Looking through crystals that contain zinc for a target maximum zone-centre phonon frequency without LO shift

To find, among 12 crystals that contain zinc, the one with a maximum zone-centre phonon frequency without LO shift of 386 cm⁻¹, within 10 cm⁻¹, I calculated the candidates one by one using PBEsol+D3 in SIESTA. The mean atomic mass was known beforehand for all candidates, and I have listed it in the table below.

\begin{tabular}{lr}
\hline
candidate & mean atomic mass (u) \\
\hline
Zn2TeSe (Pmn2\_1) & 84.33 \\
MgZnO2 (P3m1) & 30.42 \\
LiZnAs (half-Heusler) & 49.08 \\
ZnSnSe2 (R3m) & 85.51 \\
LiZnP (half-Heusler) & 34.43 \\
CdZnS2 (R3m) & 60.48 \\
ZnCdSe2 (R3m) & 83.93 \\
ZnCdSi2As4 (I-4) & 66.71 \\
Zn4TeS3 (P3m1) & 60.66 \\
ZnGeBr6 (R3) & 77.18 \\
Zn3Te2S (I-4m2) & 80.57 \\
Mg2Zn3O5 (R3m) & 32.47 \\
\hline
\end{tabular}

In earlier results for crystals that contain zinc, the ones with a higher mean atomic mass mostly have a lower maximum zone-centre phonon frequency without LO shift, so I picked candidates with that in mind. The search began with ZnCdSe2, at 231 cm⁻¹. Since the result was below the target, I moved to CdZnS2, with a lower mean atomic mass of 60.48 u, and got 344 cm⁻¹. A straight line through the last two results puts the target at a mean atomic mass of about 51.76 u. Of the crystals left, LiZnAs comes nearest, at 49.08 u, and it gave 354 cm⁻¹. That is too low, so next I took a crystal with a lower mean atomic mass: LiZnP, whose mean atomic mass is 34.43 u. It gave 392 cm⁻¹. This is therefore the crystal the search was meant to find, reached after four runs.